Finding the pressure that gives Pt (fcc) a chosen volume per atom

I want to find the pressure at which Pt (fcc) has a volume per atom of 15.539 Å³, within 0.020 Å³. For this I use MACE-MPA-0 in MACE. For this question I work with the settings 0, 1.5, 3, 4.5 and 6 GPa only, because those are the ones at which a run can be done.

To start, I take 0 GPa and get 15.720 Å³. The current result is too high. I use the fact that pressure lowers the volume per atom, so 3 GPa is the natural next step. It gives 15.537 Å³. That meets the target 15.539 Å³ within the tolerance, and I stop. Interpolating between the runs, I would expect exactly 15.539 Å³ at about 2.97 GPa.